### Finding the biaxial strain in the (0001) plane that gives Si3N4 (P6_3/m) the wanted density

At which biaxial strain in the (0001) plane does the density of Si3N4 (P6_3/m) reach 3.120 g/cm³, within 0.010 g/cm³? I ran PBEsol calculations in the unnamed plane-wave code to find out. Calculations were possible at -2.4, -1.2, 0, +1.2 and +2.4 %, and at no other settings.

Starting at 0 % gives 3.179 g/cm³. The value so far is too high. Since stretching a crystal usually lowers its density, the next run goes to +1.2 %, which gives 3.119 g/cm³. That meets the target of 3.120 g/cm³ within the tolerance. The search is finished. Interpolated, the setting for exactly 3.120 g/cm³ is about +1.18 %.